## Finding the biaxial strain in the (001) plane that gives HfCo2Si2 (I4/mmm) a chosen mean nearest-neighbour distance

We want to know at which biaxial strain in the (001) plane the mean nearest-neighbour distance of HfCo2Si2 (I4/mmm) comes to 2.386 Å, allowing a deviation of 0.001 Å. Calculations with MACE-MPA-0 in MACE give the answer. The runs can only be made at the following settings: -1.6, -0.8, 0, +0.8 and +1.6 %.

At 0 %, the first run gives a value of 2.374 Å. At this point the value is too low. It is known that stretching a crystal usually moves its atoms apart, so the search moves to +1.6 %. The result there is 2.386 Å. This is within the tolerance, so the search ends after two runs.